**Biaxial strain in the (11-20) plane and the volume per atom of BaAgBi (P6_3/mmc)**

Question: at which biaxial strain in the (11-20) plane does the volume per atom of BaAgBi (P6_3/mmc) reach 32.86 Å³, within 0.10 Å³? Answered by calculations with MACE-MPA-0 in MACE 0.3.16. The admissible settings are -3, -1.5, 0, +1.5 and +3 %, and no others.

The first run is at 0 % and gives 33.64 Å³. The value so far is too high. Since stretching a crystal usually gives it more volume, the next setting is −1.5 %, on the side this indicates. It gives 32.92 Å³. This is within the tolerance, and the search ends.